The question is which of 15 crystals of four elements reaches a formation energy of -1.711 eV/atom, within 0.100 eV/atom. Candidates are calculated one after another using PBE in SIESTA. The table gives the mean atomic mass of each candidate, known in advance.

| candidate | mean atomic mass (u) |
|---|---|
| BaZr2SnO6 (I-42m) | 53 |
| Al2InBSb4 (P3m1) | 83 |
| CdCu2SiSe4 (Pmn2_1) | 73 |
| Y4BrCl3O4 (I4mm) | 50 |
| CsYSO (Pmm2) | 67 |
| AlGa5Sb3P3 (R3) | 69 |
| AlGa2SbAs2 (I-4m2) | 73 |
| CoPtRu2Si8 (P2/m) | 57 |
| Ti4VCN4 (R3m) | 31 |
| HfAl2SnO6 (P4/mmm) | 45 |
| Zr2HfTiSi4 (Pm) | 65 |
| Al3In3PN5 (P3m1) | 44 |
| Nb2InCoS2 (Pm) | 71 |
| NiMoSiGe (P2_1/m) | 64 |
| ZrHfCd2O6 (R3) | 59 |

For crystals of four elements, earlier calculations found a higher formation energy mostly where the mean atomic mass is higher. The next candidate is picked on that basis. The first candidate is AlGa2SbAs2. Its formation energy comes out as -0.314 eV/atom. The value lies above the target. A lower mean atomic mass is called for, and CoPtRu2Si8, at 57 u, gives -0.351 eV/atom. That is too high, so the next candidate should have a lower mean atomic mass: Al3In3PN5, with 44 u, which gives -0.509 eV/atom. Since the value is too high, Ti4VCN4 is tried next for its lower mean atomic mass of 31 u. It gives -1.670 eV/atom. Close enough to -1.711 eV/atom, so this crystal is the one looked for.